The aim is to find the biaxial strain in the (0001) plane at which the density of Zn3HgTe2Se2 (P3m1) equals 6.439 g/cm³ to within 0.020 g/cm³. Calculations were performed with PET-OMAD-S in UPET. Within this data set, the setting takes the values -3, -1.5, 0 and +1.5 % only.

The search starts at 0 %, with a result of 6.305 g/cm³.

It is known that stretching a crystal usually lowers its density. As the value so far is too low, the next run used -1.5 % and yielded 6.433 g/cm³. This is within the tolerance, and the search ends after two runs.